Which biaxial strain in the (001) plane gives Cs2Ge2I3Br3 (Cm) the wanted volume per atom

The goal is to find the biaxial strain in the (001) plane at which the volume per atom of Cs2Ge2I3Br3 (Cm) comes to 36.333 Å³, give or take 0.100 Å³. The tool for this is PBEsol, run in GPAW. The calculations could be run only at -3.6, -2.4, -1.2 and 0 %.

We start at −3.6 %. The result is 35.301 Å³.

So far the value is too low. Physics tells us that stretching a crystal usually gives it more volume. That points the search toward −1.2 %. The run there gives 36.749 Å³.

The last two runs define a straight line. It hits the target at roughly −1.9 %. At −2.4 %, the nearest setting, the value is 36.015 Å³.

The search stops here with no setting that fits. Neighbouring settings −2.4 % and −1.2 % give results on either side of 36.333 Å³. Neither is within the tolerance. Setting −2.4 % comes closest, with 36.015 Å³. Linear interpolation puts the target at around −1.9 %.